# SiO2 (rutile): reaching a set volume per atom by adjusting biaxial strain in the (110) plane

For SiO2 (rutile), I want to know at which biaxial strain in the (110) plane the volume per atom equals 8.34 Å³ to within 0.02 Å³. I run LAMMPS with rigid-ion Morse at a series of settings to find out. My runs are restricted to 0, +1.5, +3 and +4.5 %.

I started at +3 %, which gives 8.67 Å³.

The value so far was too high. Since stretching a crystal usually gives it more volume, I moved to 0 %, on the side this points to, and obtained 8.35 Å³. That is close enough to the target of 8.34 Å³, and the search ends here.